This entry finds the pressure at which the volume per atom of Al2InAs2P (I-4m2) reaches 23.966 Å³, within 0.030 Å³. Calculations with SevenNet-0 in SevenNet supply each value. Runs are possible at 0, 0.5, 1 and 2 GPa only.

The search begins at 0.5 GPa, which yields 24.137 Å³. So far the result is too high, and pressure lowers the volume per atom. The next run therefore uses 2 GPa and yields 23.634 Å³. By a linear estimate from the last two runs, the target lies at about 1.01 GPa. At the nearest setting, 1 GPa, the result is 23.962 Å³. The value falls within the tolerance of the target, which ends the search.